The question was which of 10 crystals of four elements has a minimum direct gap of 1.8 eV, within 0.1 eV. The minimum direct gap was calculated with r2SCANh in VASP, for one candidate at a time. The calculations were done on structures that had previously been relaxed with HSE06.

The mean atomic mass is already known for every candidate and is listed below:

```
candidate             mean atomic mass (u)
AlGaCu2Te4 (Pc)                         92
MgZn2CdS4 (I-42m)                       49
AlGaAg2Te4 (Pc)                        103
Ca2HfTiO6 (P4/mmm)                      40
MgSnAsP (I2_12_12_1)                    62
MgSnSbP (I2_12_12_1)                    74
ZnAg2SiS4 (I-4)                         55
Ba2HfTiO6 (P4/mmm)                      60
Ga2CuAgSe4 (I-4)                        78
Ga3CuP2Se2 (P-4m2)                      62
```

Among crystals of four elements, earlier results indicate that the minimum direct gap is mostly smaller where the mean atomic mass is higher. This served as a guide in the search.

For MgSnSbP, the first candidate, the minimum direct gap came out as 1.2 eV. Too low a result was obtained, and the next candidate, MgSnAsP, was picked for its lower mean atomic mass of 62 u. Its result is 1.8 eV. The search ended with MgSnAsP: its value of 1.8 eV meets the target, after two runs.